Task: find which of 11 crystals that contain gallium has an effective electron mass of 0.26 mₑ, within 0.01 mₑ. Effective electron mass calculated one candidate at a time with r2SCAN in VASP 6.6.1.

Candidates with their band gap, as calculated before:

```
candidate,band gap (eV)
Ga2CdSe4 (I-4),1.934
LiGa2CuSe4 (I-4),1.364
K2GaInS4 (I-4),2.742
Ga4Sb2AsP (P-42m),0.366
ScGaIn2O6 (R3),2.992
Ga3AlAs4 (P3m1),1.075
GaF3 (R-3c),6.095
Ga2In4AsP5 (Cm),1.126
NaGaSe2 (R-3m),0.929
Al2GaSb2As (Imm2),0.818
AlGa2In2SbAs4 (Cm),0.602
```

Guide for the search: in earlier results for crystals that contain gallium, effective electron mass mostly rises with band gap, a larger band gap going with a larger effective electron mass. The first candidate, NaGaSe2, gives 0.34 mₑ. Above target. The next candidate, Ga4Sb2AsP, has a smaller band gap of 0.366 eV and returns 0.04 mₑ. Estimate by straight line: band gap ≈ 0.779 eV. Next Al2GaSb2As (0.818 eV): 0.17 mₑ. End of search, no crystal found. Bounds on band gap implied by the results and the guiding rule: 0.818 eV to 0.929 eV. No untried candidate lies inside these bounds. Closest: NaGaSe2 (0.34 mₑ).